**Search for a target density among crystals of space group Pmmm**

Among 11 crystals of space group Pmmm, we searched for one with a density of 14.26 g/cm³ to within 0.30 g/cm³. Each candidate was calculated in turn with vdW-DF-cx as implemented in VASP 6.6.1.

The candidates and their known mean atomic mass are listed below.

\begin{tabular}{lr}
\hline
candidate & mean atomic mass (u) \\
\hline
NiPtIrRu & 137 \\
FeCoNiPd & 70 \\
MnFe2Ni & 56 \\
Ta3NbC4 & 85 \\
NiPtRhRu & 114 \\
NiPdPtRu & 115 \\
Ti2SiGe & 49 \\
CoNiPtRu & 103 \\
MnNiPtRu & 102 \\
FeCoNiPt & 92 \\
Ta3WC4 & 97 \\
\hline
\end{tabular}

In earlier results for crystals of space group Pmmm, crystals whose mean atomic mass is higher mostly have a higher density. We rely on this trend when selecting candidates.

FeCoNiPd was calculated first and gave a density of 9.81 g/cm³. Since the value was below the target, we chose a crystal with a higher mean atomic mass. The choice was CoNiPtRu, at 103 u, which gave 13.83 g/cm³. To raise the result, the next candidate needed a higher mean atomic mass. NiPtRhRu, with 114 u, gave 14.36 g/cm³. It is therefore the crystal that was looked for. The search required three runs.